Locating a crystal with a given maximum atomic spin moment among crystals with the cubic Laves structure

Which of 10 crystals with the cubic Laves structure has a maximum atomic spin moment of 0.384 μB, within 0.050 μB? This is found by calculations with PBEsol in GPAW, one candidate at a time. Values of density of states near the Fermi level from earlier calculations are available for all candidates. They are shown here.

| candidate | DOS within 0.2 eV of the Fermi level (states/eV per atom) |
|---|---|
| MgRu2 | 1.322 |
| AlCo2 | 1.273 |
| NbFe2 | 1.362 |
| TiZn2 | 0.763 |
| ScFe2 | 0.726 |
| Fe2Ni | 0.869 |
| SrCo2 | 1.503 |
| Ti2Ta | 1.820 |
| TaFe2 | 1.314 |
| YFe2 | 0.944 |

It has been found for crystals with the cubic Laves structure that, where the density of states near the Fermi level is higher, the maximum atomic spin moment is mostly smaller. This guides the search.

1. A first calculation is made for TaFe2. It gives 1.365 μB.
2. The value is too high. The next candidate, Ti2Ta, has a higher density of states near the Fermi level (1.820 states/eV per atom). For it, 0.397 μB is obtained.

This is the crystal that was looked for, and the search ends.